### Lattice parameter a of Ca2ZrSnO6 (Fm-3m) as a function of pressure

Task: find the pressure at which the lattice parameter a of Ca2ZrSnO6 (Fm-3m) reaches 8.105 Å, within 0.010 Å. Calculations with PET-MAD-S 1.6+D3(BJ) in UPET. Runs are available only at 0, 5, 10, 15 and 20 GPa.

Initial setting 5 GPa, result 8.033 Å. Value so far is too low. Since pressure usually shortens the lattice parameters, the next setting is 0 GPa, which gives 8.108 Å.

This is within the tolerance around the target of 8.105 Å, so the search ends here after two runs. By interpolation, 8.105 Å falls at roughly 0.20 GPa.